Problem: at which share of Cu replaced by Ag does the formation energy of Cu2O (Pn-3m) reach -0.44 eV/atom, to within 0.01 eV/atom? This is answered by calculations with optB88-vdW in SIESTA. Only 0, 25, 75 and 100 % may be used as settings for the runs.

We start at 0 % and obtain -0.49 eV/atom. Since the first run was already at an end of the range and came out too low, all remaining settings lie on one side. 25 % is next and gives -0.44 eV/atom. Result: 25 % gives -0.44 eV/atom, which meets the target. Two runs were needed in all.